Among 10 crystals that contain fluorine, we looked for one with a minimum direct gap of 4.741 eV, allowing 0.100 eV, and evaluated the candidates one by one with PBEsol in VASP. Earlier calculations give the formation energy of each candidate, listed below.

| candidate | formation energy (eV/atom) |
|---|---|
| KNa2InF6 (Fm-3m) | −2.5076 |
| SrHF (half-Heusler) | −2.2525 |
| K2Na3F5 (R-3m) | −2.6891 |
| Ca2CdSe2F2 (P-4m2) | −2.3997 |
| K2GaAgF6 (Fm-3m) | −2.4176 |
| KHgF3 (cubic perovskite) | −1.9276 |
| CaZnSbF (P4/nmm) | −1.7223 |
| KNa2TlF6 (Fm-3m) | −2.2020 |
| CaHF (half-Heusler) | −2.2628 |
| Ba3Sc2O5F2 (I4/mmm) | −3.4698 |

The choice is guided by earlier results for crystals that contain fluorine, in which a higher formation energy mostly came with a smaller minimum direct gap.

For CaZnSbF, the first candidate, the minimum direct gap is 0.270 eV. This is too low, so we turned to a crystal with a lower formation energy: K2Na3F5, whose formation energy is −2.6891 eV/atom, gives 6.042 eV. Joining the last two results by a straight line suggests a formation energy of roughly −2.4712 eV/atom. The closest remaining candidate is KNa2InF6, at −2.5076 eV/atom, which yields 4.683 eV. This is within the tolerance, so the crystal sought has been found after three runs.